### Sifting through crystals that contain titanium in pursuit of a given mean nearest-neighbour distance

Which of 10 crystals that contain titanium has a mean nearest-neighbour distance of 2.17 Å, to within 0.02 Å? To find out, the mean nearest-neighbour distance is calculated for one candidate at a time with PET-MAD-S 1.6 in UPET 0.3.1.

What we do know beforehand is the mean atomic mass of every candidate, as follows.

```
candidate   structure  mean atomic mass (u)
TiNbSbO6          P-1                  39.8
Zr2HfTiN4        Imm2                  58.1
HfTi2NbSi4       Pmm2                  59.9
Ti3Si2         P4/mbm                  40.0
La3Ti2AlO9     P4/mmm                  45.6
Hf3TiC4          Cmmm                  78.9
TiTa2MoSi8       Pmm2                  60.9
ZrTi2N3         P-3m1                  38.2
TiZnO3            R3c                  32.2
TiTaC2          P-6m2                  63.2
```

Previous results for crystals that contain titanium suggest a useful rule: where the mean atomic mass is higher, the mean nearest-neighbour distance is mostly larger too. The search makes use of this. The first candidate is Ti3Si2, with a mean nearest-neighbour distance of 2.50 Å. The last result is too high. Going to a lower mean atomic mass means TiZnO3, with 32.2 u, and its result is 1.89 Å. From the last two results, the linear estimate is a mean atomic mass of about 35.8 u. ZrTi2N3 comes nearest among those not yet tried, with 38.2 u, and gives 2.16 Å. That settles it: this is the crystal that meets the target of 2.17 Å.